Which of 9 crystals of space group R3m has a minimum direct gap of 1.6 eV, within 0.1 eV? The minimum direct gap is calculated for one candidate at a time with BLYP in SIESTA. Before these calculations, each structure had been relaxed with r2SCAN.

Known values of mean atomic mass for the candidates:

```json
[
  {"candidate": "ZrHf2TiO8", "mean atomic mass (u)": 52},
  {"candidate": "B2SbP", "mean atomic mass (u)": 44},
  {"candidate": "SiC", "mean atomic mass (u)": 20},
  {"candidate": "Ga3In2N5", "mean atomic mass (u)": 51},
  {"candidate": "GaAlAs2", "mean atomic mass (u)": 62},
  {"candidate": "ZrHf2GeO8", "mean atomic mass (u)": 54},
  {"candidate": "B2SbAs", "mean atomic mass (u)": 55},
  {"candidate": "ScGe3H3O6", "mean atomic mass (u)": 28},
  {"candidate": "Mg4Zn3O7", "mean atomic mass (u)": 29}
]
```

Among crystals of space group R3m, those with a higher mean atomic mass mostly have a smaller minimum direct gap. The search uses this as a guide.

1. The first candidate is Mg4Zn3O7. Its minimum direct gap comes out at 2.6 eV.
2. Too high. B2SbP is chosen next for its higher mean atomic mass of 44 u. The result is 1.6 eV.

The crystal meets the target. No further candidates are needed.